A band gap of 0.98 eV, to within 0.02 eV, is the aim of a search among 15 crystals that contain molybdenum. Candidates are calculated one at a time with G0W0@PBE in VASP 6.6.1. Relaxation of the structures had been carried out beforehand with rev-vdW-DF2.

Known values of the mean atomic mass are given for all candidates in the following table.

| candidate | structure | mean atomic mass (u) |
|---|---|---|
| WMo3Te6S2 | Pm | 108.5 |
| MoO3 | P2_1/m | 36.0 |
| W3MoSe3S5 | Pm | 87.1 |
| WMoTe3S | P3m1 | 115.8 |
| MoTeSe | P6_3mc | 100.8 |
| Mo4Se5S3 | Pm | 72.9 |
| Mo2Te3Se | P3m1 | 108.9 |
| W3MoTe3S5 | Pm | 99.2 |
| WMo3Te5S3 | Pm | 100.5 |
| MoTeSe | P-3m1 | 100.8 |
| WMo3S8 | Pmm2 | 60.7 |
| Mo4Te5S3 | Pm | 93.2 |
| Mo4Te5Se3 | Pm | 104.9 |
| WMoSe4 | Pmma | 99.3 |
| MoSeS | P-6m2 | 69.0 |

Among crystals that contain molybdenum, a smaller band gap is mostly seen where the mean atomic mass is higher, according to earlier results. This guides the selection. As the first candidate, WMo3S8 is calculated, and its band gap comes out as 1.28 eV. The result exceeds the target, and a candidate with a higher mean atomic mass is therefore chosen, namely Mo4Se5S3 (72.9 u). It yields 1.15 eV. With a straight line through the last two results, the target is placed at a mean atomic mass of about 88.9 u. Of the candidates left, W3MoSe3S5 is nearest, at 87.1 u, and the result is 1.32 eV. Contrary to the rule of thumb, W3MoSe3S5 gives a value further from the target, which shows that the mean atomic mass is not the only factor. The search goes on. Since the target has been exceeded, MoTeSe (P6_3mc) is chosen for its higher mean atomic mass of 100.8 u, and it gives 0.96 eV. The crystal sought is thus found after four runs.